We determine, with LDA in the unnamed plane-wave code, the biaxial strain in the (001) plane at which Si2N2O (Cmc2_1) attains a minimum direct gap of 4.85 eV to within 0.02 eV. The accessible settings are restricted to 0, +1, +2 and +3 %.

We begin at +2 % and obtain 4.72 eV.

The result lies below the target. To find the direction, we calculate at +1 % and obtain 4.85 eV.

This is within tolerance of the target, and no further runs are needed.